# Finding the strain along [010] under uniaxial stress that gives W10Si5Ge (Fmm2) a chosen density

The goal is to find the strain along [010] under uniaxial stress that gives W10Si5Ge (Fmm2) a density of 14.589 g/cm³, within 0.010 g/cm³. Calculations with PET-MAD-S 1.6 in UPET are used for this. The calculations can only be done at 0, +1.2, +2.4 and +3.6 %.

I started at 0 %. This gives 14.808 g/cm³. So far the result is too high. Since stretching a crystal usually lowers its density, the next setting should be +1.2 %. The run with +1.2 % gives 14.736 g/cm³. A straight line through the last two runs reaches the target at about +3.7 %. The nearest available setting is +3.6 %. It gives 14.584 g/cm³. The target of 14.589 g/cm³ is met within the tolerance. The search took three runs.

The runs described so far are listed below. The first run is at the top.

| strain (%) | density (g/cm³) |
|---|---|
| 0 | 14.808 |
| 1.2 | 14.736 |
| 3.6 | 14.584 |